The task is to find the biaxial strain in the (001) plane at which SrClF (P4/nmm) has a minimum direct gap of 5.68 eV. A deviation of 0.01 eV is allowed. Each run is a calculation with PBEsol, done in VASP. Calculations are available only at -2.4, -1.2, 0, +1.2 and +2.4 %.

First, a run at +1.2 %. This gives 5.78 eV.

We are too high, but one run cannot show the way. The next run is at +2.4 %. It gives 5.83 eV.

A straight line through the last two runs reaches the target at about -1.2 %. The nearest setting available is -1.2 %. It gives 5.68 eV.

The target of 5.68 eV is reached within the tolerance. The search ends after three runs.